This page tracks a search: what biaxial strain in the (010) plane brings the mean nearest-neighbour distance of BaV2Cu3H2O10 (C2/m) to 1.6275 Å, to within 0.0010 Å? The calculations use PBEsol in VASP. The workflow accepts only -1, 0, +1 and +2 % as settings, so the answer has to come from this list.

We begin with +1 %, which gives 1.6308 Å.

The current value is too high. Physics tells us that stretching a crystal usually moves its atoms apart. On that basis we pick -1 % next and get 1.6214 Å.

The linear estimate from the last two runs points to about +0.3 %, so we run the nearest setting, 0 %, and get 1.6257 Å.

The search ends without a match. The neighbouring settings 0 % and +1 % bracket 1.6275 Å, yet both results miss the tolerance. 0 % comes closest at 1.6257 Å, and linear interpolation between the two puts the target at about +0.4 %.